# Finding the biaxial strain in the (110) plane that gives AlAs (zinc blende) a desired Poisson's ratio

Calculations with PBEsol in Quantum ESPRESSO are used to determine the biaxial strain in the (110) plane at which AlAs (zinc blende) reaches a Poisson's ratio of 0.2601, allowing a deviation of 0.0010. Calculations are available only at -0.75, 0, +0.75 and +1.5 %, so the answer can be given only in terms of these settings.

The first setting tried is 0 %, which gives 0.2685.

This is too high, and a single run does not show in which direction the setting should move, so a second run is made at -0.75 %, giving 0.2764.

A straight line through the last two runs reaches the target at about +0.80 %. The nearest available setting is +0.75 %, which gives 0.2603.

Since this agrees with the target of 0.2601 within the tolerance, no further runs are needed.